Which pressure brings the volume per atom of CoNiRu2Si8 (P4mm) to 13.414 Å³, within 0.080 Å³, can be answered with PET-OMat-S calculations in UPET, and that is what was done here. Runs are only possible at 0, 3, 6 and 12 GPa, so the answer has to come from one of those settings.

The first run, at 6 GPa, gives 13.646 Å³. Because pressure lowers the volume per atom, a result that is too high points toward 12 GPa. Running that setting gives 13.244 Å³. The target of 13.414 Å³ lies between the results for 6 GPa and 12 GPa, which are neighbouring settings, but neither result is within the tolerance. The closest is 12 GPa at 13.244 Å³, and a straight line between the two results would reach the target at about 9.5 GPa.